Finding the biaxial strain in the (0001) plane at which ZrTi2WC4 (R-3m) reaches a target density

The density of ZrTi2WC4 (R-3m) should come to 8.476 g/cm³, within 0.030 g/cm³. Calculations in VASP with PBEsol show at which biaxial strain in the (0001) plane this happens. Runs are possible only at -3, -1.5, 0, +1.5 and +3 %.

A run at 0 % opens the search with 8.157 g/cm³. The current result is too low. It is known that stretching a crystal usually lowers its density. This points to −3 %, which gives 8.493 g/cm³. The result is close enough to the target of 8.476 g/cm³. The search stops here. Interpolation between the runs gives about −2.85 % for exactly 8.476 g/cm³.